We sought the biaxial strain in the (0001) plane at which the volume per atom of Ni4Si3Ge (R3) reaches 11.54 Å³, within 0.01 Å³, using PBEsol calculations in VASP 6.6.1. Runs are available at -1, -0.5, 0, +0.5 and +1 % and at no other settings.

We began at -1 %, which yields 11.44 Å³.

The value obtained so far is too low. Since stretching a crystal usually gives it more volume, the next run was made at 0 %, which gives 11.54 Å³.

With the target of 11.54 Å³ now matched within the tolerance, the search ends after two runs.